The target is a bulk modulus of 148.36 GPa, with a tolerance of 6.00 GPa. The candidates are 12 crystals that contain oxygen. The bulk modulus comes from MACE-MPA-0+D3(BJ) calculations in MACE 0.3.16, one crystal at a time. For each candidate, the formation energy is known from earlier calculations. The values follow.

```
candidate           formation energy (eV/atom)
Ge2SnS4O2 (P1)                           −0.76
Ca2TiSnO6 (R3)                           −2.91
BaSrP4O12 (P2/m)                         −2.50
LaLuY2O6 (Pm)                            −3.74
MgSiO3 (R-3c)                            −2.76
Ti2SnPbO6 (P4/mmm)                       −2.45
PbGeO3 (R32)                             −1.42
LiInO2 (R-3m)                            −1.94
KLaHf2O6 (P4/mmm)                        −3.54
ZnSnO3 (P2/c)                            −1.62
Si3As2O9 (P6_3/m)                        −2.39
Sr2ZrSnO6 (C2/m)                         −3.02
```

The choice is guided by earlier results for crystals that contain oxygen. In these, a higher formation energy mostly comes with a lower bulk modulus. ZnSnO3 is calculated first. It gives 131.39 GPa. This is too low. A crystal with a lower formation energy is next: LiInO2, with −1.94 eV/atom. It gives 103.69 GPa. LiInO2 did not behave as the rule of thumb expects. Its result went further from the target. So the formation energy alone does not decide. Being too low, the value called for a crystal with a lower formation energy. MgSiO3, at −2.76 eV/atom, was chosen and gave 106.96 GPa. Below the target. The search turns to KLaHf2O6, whose formation energy is −3.54 eV/atom, a lower value. Its result is 178.22 GPa. A linear estimate from the last two results gives a formation energy of about −3.21 eV/atom. The closest remaining candidate is Sr2ZrSnO6, at −3.02 eV/atom. The result is 151.58 GPa. That is close enough to 148.36 GPa. This crystal is the one looked for.